Here I determine the biaxial strain in the (10-10) plane at which AlBAsN (R3m) reaches a mean nearest-neighbour distance of 1.7840 Å, within 0.0010 Å, by calculation with PET-OMat-S in UPET 0.3.1. I can only carry out calculations at -2.25, -1.5, -0.75 and 0 % and at no other setting.

A first run at 0 % yields 1.8041 Å. −0.75 % is the next setting I try, because the value is too high and stretching a crystal usually moves its atoms apart. It yields 1.7979 Å.

I draw a straight line through the last two results. It meets the target near −2.43 %, so I run at −2.25 %, the closest setting, and get 1.7847 Å. This is within the tolerance, so the search ends here after three runs.